In this exercise we ask at which biaxial strain in the (001) plane the volume per atom of Ga4SbAs2P (P-42m) reaches 25.443 Å³, within 0.040 Å³. We answer it with PBE calculations in SIESTA 5.4.2. Only the settings 0, +1, +2 and +3 % are open to us, so we work with these.

Our first try is at 0 %, and it comes out at 24.886 Å³. The current value is too low, and stretching a crystal usually gives it more volume. Both together point to +1 % as the next setting. Running it gives 25.174 Å³. Drawing a straight line through the last two points, we expect the target near +1.9 %. We run the closest setting, +2 %, and get 25.453 Å³. This is within the tolerance, so the search ends here.